I looked for the strain along [0001] under uniaxial stress at which SiO2 (P6_522) has a volume per atom of 17.301 Å³, allowing 0.006 Å³ either way, using non-SCC DFTB in DFTB+ 25.1. The calculations can only be carried out at -0.75, 0, +0.75 and +1.5 %, so the answer is limited to these settings.

A first run at 0 % gave a value of 17.228 Å³. It is known that stretching a crystal usually gives it more volume. As the value was too low, the next run used +1.5 %, and the result was 17.305 Å³.

With this result the target is met within the tolerance, after two runs. Interpolating between the runs, exactly 17.301 Å³ would be reached at about +1.422 %.